Let's find, for Bi2Te3 (single layer), the biaxial strain in its plane at which the maximum zone-centre phonon frequency without LO shift is 144.5 cm⁻¹, allowing 0.5 cm⁻¹ either way. The calculations are done with PBE in VASP. The runs available to us cover -1, 0, +1 and +2 %, and nothing in between.

We start at 0 % and get 141.5 cm⁻¹. Lower than we want. A single run can't show the direction, so we take +2 % next and get 134.4 cm⁻¹. Put a straight line through the last two results and it crosses the target around −0.8 %. The closest setting on offer is −1 %, which gives 144.3 cm⁻¹. That is within the tolerance, so we stop.